Screening crystals that contain oxygen by electronic permittivity

Search among 13 crystals that contain oxygen for an electronic permittivity of 5.07 within 0.10, calculating one candidate at a time with PBEsol in VASP 6.6.1. Each candidate already has a calculated band gap, listed below.

```
candidate   structure  band gap (eV)
SrBiIO2          Cmcm            2.8
HfTi3O8         P-42m            2.4
Ca2ZrTiO6       Fm-3m            2.4
Ti3SnO8          P3m1            3.5
Al2InCu3O6       C2/m            1.3
Sr4TiSnO8        C2/m            3.3
ZrCdO3            R-3            3.1
ZrTiO4         I4_1md            2.3
Sr2CaMoO6       Fm-3m            2.1
SiGe3O8          Cmmm            2.2
TaAlO4           Cmmm            1.8
LiClO3         P2_1/m            5.0
TiGe2SnO6        P4mm            1.1
```

The choice is guided by earlier results for crystals that contain oxygen: where the band gap is larger, the electronic permittivity is mostly lower.

ZrCdO3 first: 4.89.

The result is too low, so HfTi3O8 follows, its band gap smaller at 2.4 eV. Result 7.18.

The last two results, joined by a straight line, reach the target at a band gap of approximately 3.0 eV. The next candidate is therefore SrBiIO2 (2.8 eV), giving 5.07.

That meets the target. The search ends with this crystal after three runs.